A target mean nearest-neighbour distance among crystals that contain tin

Among 10 crystals that contain tin, one with a mean nearest-neighbour distance of 2.033 Å is sought, within 0.030 Å. The candidates are calculated one by one with PBE in VASP. Below is the mean atomic mass of each candidate, known before the search.

| candidate | mean atomic mass (u) |
|---|---|
| SnSiO4 (P-6m2) | 35 |
| Si6GeSn2PbC6 (Pm) | 47 |
| SiGeSn2 (P3m1) | 85 |
| Ge2SnPb (R3m) | 118 |
| ZrSnO4 (Pc) | 46 |
| Sr2NbSnO6 (P4/m) | 48 |
| Ge2SnC (P-6m2) | 69 |
| Ca2SnTeO6 (C2/m) | 42 |
| HfSnTeSe2S (P1) | 102 |
| NiCuPdSn (F-43m) | 87 |

Candidates are chosen with one trend in mind. In earlier results for crystals that contain tin, those with a higher mean atomic mass mostly show a larger mean nearest-neighbour distance.

Candidate one is Ge2SnPb. Its calculated mean nearest-neighbour distance is 2.718 Å. This lies above the target. Next is Ge2SnC, whose mean atomic mass is lower, at 69 u. Its result is 2.183 Å. By a straight line through the last two results, the target lies near a mean atomic mass of 55 u. The next candidate is Sr2NbSnO6, with 48 u. It gives 2.142 Å. The value is too high. The next crystal, SnSiO4, has a lower mean atomic mass of 35 u. The result is 1.696 Å. A linear estimate from the last two results points to a mean atomic mass near 45 u. The closest remaining candidate is ZrSnO4 (46 u). Its result is 2.053 Å. This crystal reaches 2.033 Å within the tolerance. The search stops here.